At which biaxial strain in the (001) plane does the density of Lu2Si2O7 (C2/m) reach 6.099 g/cm³, within 0.008 g/cm³? We answer this with SevenNet-l3i5 calculations in SevenNet. The calculations can be set up for the following settings and no others: 0, +1, +2 and +3 %.

The search begins at 0 %, with a result of 6.158 g/cm³. So far the result is too high. We know that stretching a crystal usually lowers its density. This points to +2 % as the next setting, which gives 6.049 g/cm³. A straight line through the last two runs reaches the target at about +1.1 %. The nearest available setting is +1 %, which gives 6.102 g/cm³. This meets the target of 6.099 g/cm³ within the tolerance, and the search stops.